The density of Ti2FeS4 (spinel) depends on the pressure. We look for the pressure that gives 3.999 g/cm³, within 0.010 g/cm³. For this we run PBEsol calculations in GPAW. Settings in between cannot be run. The allowed settings are 0, 2, 4 and 6 GPa.

At 0 GPa, the first run gives 3.862 g/cm³. The result so far is too low. We know that pressure raises the density. So the next run uses 4 GPa. It gives 4.004 g/cm³. This value is close enough to the target. No further runs are needed. Interpolation gives a finer answer. Exactly 3.999 g/cm³ would need about 3.86 GPa.